For Cu4HN (P-43m), which biaxial strain in the (001) plane gives a strain normal to the plane of −2.050 %? A result within 0.400 % counts. We find out with PBEsol in VASP 6.6.1. Pick from -2.4, -1.2, +1.2 and +2.4 %. Those are the only settings we can run.

We start at +2.4 %. The result is −4.084 %. With the value too low, we look to what we know: a crystal that is stretched in a plane usually gets thinner across it. This points to −1.2 %, which gives 2.185 %. Using a straight line through the last two runs, we expect the target near +1.2 %. The closest setting is +1.2 %, and it gives −2.068 %. That is within the tolerance, so the search stops here.